The question addressed was which of 12 crystals of space group Amm2 would have an effective hole mass of 0.30 mₑ with a tolerance of 0.05 mₑ. Calculations with PBE in GPAW 26.7.0 were performed on one candidate at a time. The calculations used structures that had previously been relaxed with PBEsol.

Previously calculated values of the minimum direct gap for the candidates were as follows.

```json
[
  {"candidate": "VPb2BiO6", "minimum direct gap (eV)": 1.222},
  {"candidate": "Ga4AsP3", "minimum direct gap (eV)": 1.378},
  {"candidate": "Mg4H7F", "minimum direct gap (eV)": 4.816},
  {"candidate": "Cs2CdSnBr5Cl", "minimum direct gap (eV)": 1.581},
  {"candidate": "Hf3SnO8", "minimum direct gap (eV)": 3.165},
  {"candidate": "Si3SnC4", "minimum direct gap (eV)": 1.327},
  {"candidate": "MgCdH3F", "minimum direct gap (eV)": 2.495},
  {"candidate": "MgZnH3F", "minimum direct gap (eV)": 2.234},
  {"candidate": "In4AsP3", "minimum direct gap (eV)": 0.360},
  {"candidate": "BaZr2PbO6", "minimum direct gap (eV)": 3.826},
  {"candidate": "SrCaTi2O6", "minimum direct gap (eV)": 2.475},
  {"candidate": "BaSn2PbO6", "minimum direct gap (eV)": 1.843}
]
```

Earlier results for crystals of space group Amm2 showed that those with a larger minimum direct gap mostly had a larger effective hole mass, and this guided the choice of candidates.

The first calculation, for Ga4AsP3, yielded 0.21 mₑ. The value lay below the target, so the search moved to a larger minimum direct gap. For Cs2CdSnBr5Cl, with 1.581 eV, the calculation gave 0.22 mₑ. To raise the result, a candidate with a larger minimum direct gap was selected, namely BaSn2PbO6 (1.843 eV). It gave 1.41 mₑ. The search, which comprised three runs in total, did not produce the wanted crystal. Its guiding rule and the results obtained up to that point required a minimum direct gap from 1.581 eV to 1.843 eV, and no remaining candidate met this condition. The nearest result, 0.22 mₑ, belonged to Cs2CdSnBr5Cl.